Using the unnamed code with HSE06, the band gap is calculated for candidates from 14 crystals that contain phosphorus, one at a time, until one reaches 2.043 eV within 0.100 eV. The crystal structures were relaxed beforehand with PBE, a different method from the one used for the values here. Each candidate's mean atomic mass is known beforehand and is given in the table below.

```
candidate    structure  mean atomic mass (u)
AlGa2In2P5       I-4m2                    55
AlGa4Sb3AsP         Cm                    78
Ga2In3P5         I-4m2                    64
Ga2AsP           P-4m2                    61
Ga5As4P            R3m                    68
Al2Ga3AsP4         R3m                    46
MgZnSi2P4         P2_1                    34
Mn2P2O7           C2/m                    26
GaInAsP            R3m                    73
GaInSbP            R3m                    84
Pd8PI              P-4                   101
KCrP2S7             C2                    34
GaInBiP            R3m                   106
Mg3P2            Pn-3m                    27
```

Earlier results for crystals that contain phosphorus show that those with a higher mean atomic mass mostly have a smaller band gap, and this guides the choice of candidates.

The search starts with Ga2In3P5, which gives 1.489 eV. The result lies below the target. The next choice, AlGa2In2P5, has a lower mean atomic mass of 55 u and gives 1.873 eV. Drawing a straight line through the two latest results gives a mean atomic mass of about 51 u. Al2Ga3AsP4, with 46 u, is the nearest of those remaining and gives 1.985 eV. That matches the target of 2.043 eV to within tolerance, so this crystal is the one sought, found after three runs.